Biaxial strain in the (100) plane and the volume per atom of Sc3Al2N5 (C2/m)

This search determines the biaxial strain in the (100) plane that brings the volume per atom of Sc3Al2N5 (C2/m) to 9.85 Å³ (tolerance 0.05 Å³). Each run is a PET-OMAD-S calculation in UPET 0.3.1. Runs are available only at -3, -1.5, 0, +1.5 and +3 %.

The first run, at 0 %, gives 10.08 Å³. The last result is too high. Given that stretching a crystal usually gives it more volume, the search continues with -3 %. The result there is 9.64 Å³.

The last two results, joined by a straight line, point to about -1.6 %. We run the nearest available setting, -1.5 %, and obtain 9.86 Å³. This is within the tolerance, and the search ends.